Question: at which strain along [1-100] under uniaxial stress does the basal-plane lattice thermal conductivity at 300 K of Al2O3 (R-3c) reach 35.30 W/(m K), within 0.40 W/(m K)? Calculations with PBEsol in VASP answer it. Runs are available only at -1.5, 0, +1.5 and +3 %.

At 0 %, the first run gives 33.98 W/(m K).
The result is too low. One point does not give a direction. So the next run is at −1.5 %, giving 35.13 W/(m K).
This is within the tolerance. The search ends.